Calculations with PBEsol in Quantum ESPRESSO were run for Mn3Ni2AgP3 (Amm2) to find the biaxial strain in the (001) plane giving a strain normal to the plane of 2.271 %, within 0.200 %. Runs could be carried out only at -1.6, -0.8, +0.8 and +1.6 %.

The search began with a run at +1.6 % and a result of -1.727 %. The value at that point was too low. Since a crystal that is stretched in a plane usually gets thinner across it, the next run used -0.8 %, which gave 1.078 %. From the last two runs, a linear estimate placed the target near -1.82 %. We used the closest available setting, -1.6 %, and obtained 2.305 %. With this result inside the tolerance, the search was complete after three runs.